We are given 12 crystals that contain niobium and wish to find one whose shear modulus lies within 4 GPa of 92 GPa. The shear modulus is computed for a single candidate at a time, with PET-MAD-S 1.6 in UPET 0.3.1.

The table below gives the formation energy of each candidate, taken from earlier calculations.

| candidate | formation energy (eV/atom) |
|---|---|
| TaNbC (P3m1) | -0.674 |
| Nb6SiC2N3 (Amm2) | -0.715 |
| TiNb4C2N3 (R-3m) | -1.056 |
| HfNbSi (P3m1) | -0.189 |
| NbSi2C3 (P3m1) | -0.105 |
| Ta3NbC4 (C2/m) | -0.729 |
| Ta3NbC4 (Cmmm) | -0.728 |
| Nb2VCN2 (C2) | -1.029 |
| HfTaNbC3 (Imm2) | -0.872 |
| NbMo2N3 (P6_3/mmc) | -0.727 |
| Ta2NbN3 (Imm2) | -1.361 |
| Hf2NbVN4 (P-1) | -1.574 |

Among crystals that contain niobium, a higher formation energy has mostly gone with a lower shear modulus in earlier results, and this guides which candidate to try.

The search opens with Nb6SiC2N3, which gives 127 GPa.

That is too high, so we turn to a crystal with a higher formation energy: HfNbSi, whose formation energy is -0.189 eV/atom. It gives 46 GPa.

The target has not been reached, and so the next choice is TaNbC, with a lower formation energy (-0.674 eV/atom). This gives 94 GPa.

This crystal is therefore the one we wanted, found after three runs.